### Zinc-doped crystals that contain phosphorus: identification of a crystal with a target substitution energy

Among 10 zinc-doped crystals that contain phosphorus, one with a substitution energy of 0.65 eV (tolerance 0.10 eV) is sought. Each candidate is calculated in turn at the PET-OMat-S level in UPET 0.3.1.

Values of change in volume per atom for each candidate, from earlier calculations, are listed below.

```
candidate,crystal structure,defect,change in volume (%)
CdSiP2,I-42d,"Zn-doped, cell of 32 atoms",1.131
CdGeP2,I-42d,"Zn-doped, cell of 32 atoms",0.094
Al2In3AsP4,Cm,"Zn-doped, cell of 30 atoms",-1.513
GaInSbP,R3m,"Zn-doped, cell of 28 atoms",-2.714
Al3Ga3PN5,P3m1,"Zn-doped, cell of 36 atoms",0.915
Ga3InP4,Amm2,"Zn-doped, cell of 32 atoms",-1.737
ScPO4,I-4,"Zn-doped, cell of 24 atoms",-0.997
In6PN5,P3m1,"Zn-doped, cell of 48 atoms",-0.968
AlIn2AsP2,P3m1,"Zn-doped, +1.5% biaxial strain in the (0001) plane, cell of 24 atoms",-0.036
AlIn3P4,R3m,"Zn-doped, cell of 32 atoms",-0.003
```

The selection uses a trend from earlier results for zinc-doped crystals that contain phosphorus: where the change in volume per atom is larger, the substitution energy is mostly higher. First run: Zn-doped AlIn3P4, with a substitution energy of 0.96 eV. The result exceeds the target. The next candidate has a smaller change in volume per atom: Zn-doped AlIn2AsP2 (-0.036 %), which gives 0.96 eV. Above target. Next is Zn-doped In6PN5, with a smaller change in volume per atom (-0.968 %). Result: 0.58 eV. This crystal is the one sought, and the search ends.